### How the shear strain between [001] and [110] controls the mean nearest-neighbour distance of Hg5Te4Se (I-4m2)

We want to know the shear strain between [001] and [110] for which the mean nearest-neighbour distance of Hg5Te4Se (I-4m2) comes to 2.779 Å within 0.001 Å. Calculations with PBEsol, carried out in Quantum ESPRESSO, will tell us. You are limited to the settings 0, +1.8, +3.6 and +5.4 %, and no runs can be made at values in between.

The first calculation, at 0 %, yields 2.782 Å. Since the first run already sat at an end of the range and came out too high, the search can only move the other way. +3.6 % gives 2.776 Å.

A linear estimate from the last two runs puts the target at roughly +1.8 %. The nearest setting available is +1.8 %, which gives 2.779 Å. This result is within the tolerance, which completes the search.